Among 8 crystals of four elements, a crystal with a band gap of 4.495 eV, within 0.090 eV, is sought. Each candidate is calculated in turn with PW91 using GPAW. Prior to these calculations, the structures were relaxed with PBEsol.

Each candidate is listed below with its mean atomic mass, which is already known.

| candidate | mean atomic mass (u) |
|---|---|
| CsGeI2Br (Pmmm) | 108 |
| BaNb2SnO6 (P4/mmm) | 54 |
| Al2CuAgCl8 (P-4) | 42 |
| SiPbB2O6 (R-3) | 35 |
| Sr2SeSO2 (R3m) | 53 |
| ZnCd2SnO4 (P3m1) | 59 |
| Mn2Pt2SnSb (R3m) | 123 |
| TiTaNbCo9 (P4mm) | 71 |

In earlier results for crystals of four elements, the band gap is mostly smaller when the mean atomic mass is higher. This relation is used to select the next candidate.

The calculation for Al2CuAgCl8, chosen first, gives a band gap of 2.332 eV. With the result too low, the search turns to a lower mean atomic mass. SiPbB2O6, with 35 u, gives 4.539 eV. This lies inside the tolerance, which identifies this crystal as the one sought.